This entry searches for the biaxial strain in the (0001) plane at which the volume per atom of Ti2Pt2SiGe (R3m) is 17.747 Å³, allowing 0.040 Å³. PBE calculations in GPAW supply the values. The calculations can be set up at -0.8, 0, +0.8 and +1.6 %, and at no other settings.

First run: at 0 %, the value is 17.503 Å³. So far the result is too low. It is known that stretching a crystal usually gives it more volume. That points to +0.8 % as the next setting, and it gives 17.679 Å³. The last step went the right way but not far enough, so the next run is at +1.6 %. It gives 17.858 Å³. The target of 17.747 Å³ sits between the results for +0.8 % and +1.6 %, two neighbouring settings, and neither result is close enough. So the search stops here without a match. The closest run is +0.8 %, which gives 17.679 Å³. A straight line between the two results would cross the target at about +1.10 %.

For reference, here are all of these runs in the order they were carried out.

```
strain (%)  volume per atom (Å³)
0                         17.503
0.8                       17.679
1.6                       17.858
```